# Finding the biaxial strain in the (100) plane that gives BiO2 (C2/c) its wanted density

At which biaxial strain in the (100) plane does the density of BiO2 (C2/c) reach 9.432 g/cm³, within 0.040 g/cm³? Calculations with PBEsol in VASP 6.6.1 answer this. The available runs use -3, -1.5, 0, +1.5 and +3 %, and nothing lies in between.

We start at +3 % and obtain 9.080 g/cm³. At this point the value is too low. The next run uses 0 %, because stretching a crystal usually lowers its density, and it gives 9.446 g/cm³. This meets the target of 9.432 g/cm³ within the tolerance, after two runs in total.